At which strain along [100] under uniaxial stress does the mean nearest-neighbour distance of Y2Sc2AlN5 (Cm) reach 2.1193 Å, within 0.0020 Å? Calculations with PET-MAD-S 1.6+D3(BJ) in UPET 0.3.1 answer this. The available runs use -3.6, -2.4, -1.2 and 0 %, and nothing lies in between.

A first run at 0 % returns 2.1277 Å. At this point the value is too high. The next run uses -1.2 %, because stretching a crystal usually moves its atoms apart, and it gives 2.1185 Å. With this value inside the tolerance, no further run is needed.